# A crystal with a chosen effective electron mass among crystals that contain bismuth

Among 9 crystals that contain bismuth, the task is to find one with an effective electron mass of 0.25 mₑ, within 0.04 mₑ. Candidates were run with r2SCAN in VASP, one by one. Be aware that the structures were not relaxed with the same method. The relaxation was done earlier with PBE.

The table lists the band gap of the candidates, as obtained in earlier calculations.

```json
[
  {"candidate": "TaSi2BiO8", "structure": "I-4m2", "band gap (eV)": 2.010},
  {"candidate": "YGa2BiO6", "structure": "R3", "band gap (eV)": 3.392},
  {"candidate": "Ca2TaBiO6", "structure": "I4/m", "band gap (eV)": 2.872},
  {"candidate": "Cs2BiAsO4", "structure": "C2", "band gap (eV)": 2.636},
  {"candidate": "K4AgAuBi2", "structure": "C2/m", "band gap (eV)": 1.160},
  {"candidate": "AgMo2BiO8", "structure": "I-4", "band gap (eV)": 2.350},
  {"candidate": "Na2BiSbO4", "structure": "C2", "band gap (eV)": 1.497},
  {"candidate": "LiBiO2", "structure": "P6_3/mmc", "band gap (eV)": 0.879},
  {"candidate": "ScBiSeO2", "structure": "Cmcm", "band gap (eV)": 1.298}
]
```

Earlier results for crystals that contain bismuth show that those with a larger band gap mostly have a larger effective electron mass. This guides the choice of the next candidate. The search begins with AgMo2BiO8, which gives 1.52 mₑ. That is too high, so a crystal with a smaller band gap comes next: K4AgAuBi2, with a band gap of 1.160 eV. It gives 0.24 mₑ. That matches the target of 0.25 mₑ, and the search ends with this crystal.